Search of titanium-doped crystals that contain arsenic for a wanted substitution energy

Here the task is to pick, out of 8 titanium-doped crystals that contain arsenic, one whose substitution energy is 0.252 eV, within 0.030 eV. Each candidate is run separately with SevenNet-l3i5 in SevenNet.

Based on earlier calculations, the candidates have the following distance to the site's neighbours:

| candidate | crystal structure | defect | mean distance to neighbours (Å) |
|---|---|---|---|
| PbAs2O6 | P-31m | Ti-doped, cell of 27 atoms | 1.978 |
| Nb2AsP | Cm | Ti-doped, cell of 24 atoms | 2.572 |
| GaInSbAs | P3m1 | Ti-doped, cell of 36 atoms | 2.632 |
| GaAlAs2 | P3m1 | Ti-doped, cell of 36 atoms | 2.503 |
| Al3AsP2 | P3m1 | Ti-doped, cell of 24 atoms | 2.423 |
| ZrRuAs | P-62m | Ti-doped, cell of 27 atoms | 3.050 |
| AlGaSbAs | P3m1 | Ti-doped, cell of 36 atoms | 2.602 |
| Ga2In2Sb3As | Cm | Ti-doped, cell of 32 atoms | 2.659 |

Among titanium-doped crystals that contain arsenic, a larger distance to the site's neighbours mostly goes with a higher substitution energy, at least in earlier results. That is a useful guide here. For Ti-doped PbAs2O6, the first candidate, the calculation gives -4.529 eV. Since the result is below the target, I picked Ti-doped Ga2In2Sb3As, with a larger distance to the site's neighbours of 2.659 Å, and got 0.459 eV. The last two results, joined by a straight line, reach the target at a distance to the site's neighbours of about 2.631 Å. So next is Ti-doped GaInSbAs, with 2.632 Å, giving 0.250 eV. This crystal matches 0.252 eV within tolerance, which ends the search.